This search finds the share of S replaced by Se for which the formation energy of Sc4S3O3 (R32) equals −2.375 eV/atom within 0.010 eV/atom. Calculations: PBE, the unnamed code. The search is limited to 0, 33.3, 66.7 and 100 %. Runs at other settings are not possible.

At 100 %, the first run gives −2.304 eV/atom.

The first run used an end setting and gave a value that was too high. Only settings on one side remain. The next is 66.7 %, which gives −2.373 eV/atom.

That is close enough to −2.375 eV/atom. The search stops after two runs.